What biaxial strain in the (001) plane gives GaAs (zinc blende) a volume per atom of 23.685 Å³, within 0.050 Å³? PBE calculations in GPAW provide the answer. Calculations are available only at -1.2, 0, +1.2 and +2.4 %.

The first run, at 0 %, gives 23.990 Å³. So far the result is too high, and stretching a crystal usually gives it more volume. The search therefore continues with -1.2 %, giving 23.662 Å³. That is close enough to 23.685 Å³. The search needed two runs in all. Interpolation between the runs puts exactly 23.685 Å³ at about -1.12 %.